The aim was to find which of 12 films with (110) faces that contain selenium had an ionisation energy of 5.04 eV, within 0.06 eV. The ionisation energy was calculated for one candidate at a time with PBEsol in the unnamed code.

Before the search, the mean nearest-neighbour distance of each candidate was already known from earlier calculations:

| candidate | crystal structure | film | mean nearest-neighbour distance (Å) |
|---|---|---|---|
| Cd2SeS(110) | I-42d | 8.4 Å | 2.5035 |
| CdSn4Se5(110) | I4/m | 13.2 Å | 2.7377 |
| Pb2SeS(110) | P4mm | 15.3 Å | 2.8333 |
| GaCuSe2(110) | I-42d | 13.8 Å | 2.3678 |
| Cu4SeO(110) | P-43m | 6.6 Å | 1.9405 |
| Pb4TeSe2S(110) | P4mm | 15.4 Å | 2.8795 |
| SnSeS(110) | Imma | 5.3 Å | 2.5192 |
| GeSe2(110) | Pa-3 | 9.6 Å | 2.4405 |
| KNaSe(110) | half-Heusler | 7.7 Å | 3.0242 |
| CdSe(110) | rock salt | 4.0 Å | 2.5853 |
| InCuSe2(110) | I-42d | 10.2 Å | 2.4107 |
| CuBSe2(110) | I-42d | 5.6 Å | 2.0824 |

Among films with (110) faces that contain selenium, a larger mean nearest-neighbour distance mostly went with a lower ionisation energy in earlier results, and the search made use of this. The first candidate was Cu4SeO(110), with an ionisation energy of 5.20 eV. The result was above the target, and the next candidate was chosen with a larger mean nearest-neighbour distance. This was CuBSe2(110) (2.0824 Å), which gave 5.45 eV. CuBSe2(110) did not follow the rule of thumb, and its result lay further from the target. The mean nearest-neighbour distance was thus not all that counted, and the search went on. To bring the value down, a larger mean nearest-neighbour distance was needed. InCuSe2(110), with a mean nearest-neighbour distance of 2.4107 Å, came next and gave 5.01 eV. The search ended here, since this crystal was the one being looked for.